We want to find the biaxial strain in the (001) plane at which In2Cd3GeO8 (Cm) has a mean nearest-neighbour distance of 2.0386 Å, give or take 0.0004 Å. The runs use PBEsol in GPAW. Calculations are possible at -1.5, -1, -0.5 and 0 %, and at no other settings.

To begin, we calculate at -1.5 %. The result is 2.0304 Å. Running -1 % next gives 2.0335 Å. This setting was chosen because the value was too low and stretching a crystal usually moves its atoms apart.

The last two results, joined by a straight line, point to about -0.18 %. Running at the nearest available setting, 0 %, gives 2.0386 Å. This meets the target within the tolerance. The search took three runs in total.